Search among aluminium-doped crystals for a given substitution energy

Which of 12 aluminium-doped crystals has a substitution energy of 1.6 eV, within 0.2 eV? This was determined by calculating the substitution energy of one candidate at a time in the unnamed plane-wave code with PBEsol.

Values of change in volume per atom known from earlier calculations are listed below for each candidate:

```
candidate   crystal structure                      defect  change in volume (%)
YGa3Pt                  I-4m2  Al-doped, cell of 25 atoms                   0.3
Lu2Zn17                  R-3m  Al-doped, cell of 38 atoms                   0.3
BaGeB2O6                  R-3  Al-doped, cell of 70 atoms                  -0.3
Mg3ZnO4                 Pm-3m  Al-doped, cell of 64 atoms                   0.5
Co                        hcp  Al-doped, cell of 36 atoms                   0.5
GaInSb2                    Cm  Al-doped, cell of 32 atoms                   0.0
InCd2AgS4               I-42m  Al-doped, cell of 40 atoms                  -1.4
Ge3Sn2                     Cm  Al-doped, cell of 30 atoms                   0.1
GaAgO2                   R-3m  Al-doped, cell of 52 atoms                  -0.6
YGaO3                    Pnma  Al-doped, cell of 40 atoms                  -0.9
Re3MoTe4S4                R3m  Al-doped, cell of 48 atoms                   1.4
Ti10Si3Ge3              P-62m  Al-doped, cell of 32 atoms                   0.8
```

Earlier results for aluminium-doped crystals indicate that those with a larger change in volume per atom mostly have a higher substitution energy, and the choice was guided by this.

The first candidate is Al-doped Lu2Zn17, for which a substitution energy of 0.1 eV is obtained. As the result is below the target, Al-doped Ti10Si3Ge3 was chosen next for its larger change in volume per atom (0.8 %). This gives 1.5 eV. This crystal meets the tolerance and is the one that was looked for.